Runs with PBEsol in VASP are used to find the biaxial strain in the (10-10) plane at which Si3N4 (P6_3/m) reaches an in-plane stress of 8.95 GPa. A deviation of up to 0.90 GPa is accepted. Calculations are available only at -2, -1, +1 and +2 %.

The first run is at -2 %. It gives -9.93 GPa. A result that is too low calls for a change of setting. The change is chosen because more stretching needs more tensile stress. +1 % is taken next. It yields 4.59 GPa.

A linear estimate from the last two runs puts the target near +1.9 %. The closest setting that can be used is +2 %. The run there gives 8.95 GPa. The target of 8.95 GPa is reached within the tolerance. The search ends after three runs.